The question is at which strain along [001] under uniaxial stress the volume per atom of InCuTe2 (I-42d) reaches 30.39 Å³, within 0.01 Å³. We answer it with HSE06 calculations in VASP 6.6.1. The set of possible runs is limited to -2.25, -1.5, -0.75 and 0 %.

Starting at 0 %, the result is 30.55 Å³. The current value is too high. It is known that stretching a crystal usually gives it more volume. Following that, the next setting is −0.75 %, with a result of 30.49 Å³.

A linear estimate from the last two points puts the target near −2.00 %. So we go to −2.25 %, the closest available setting, and get 30.38 Å³. That meets the target of 30.39 Å³ within the tolerance. The search took three runs in total.

Putting it all together, this table shows each run in the sequence we did them.

```
strain (%)	volume per atom (Å³)
0	30.55
-0.75	30.49
-2.25	30.38
```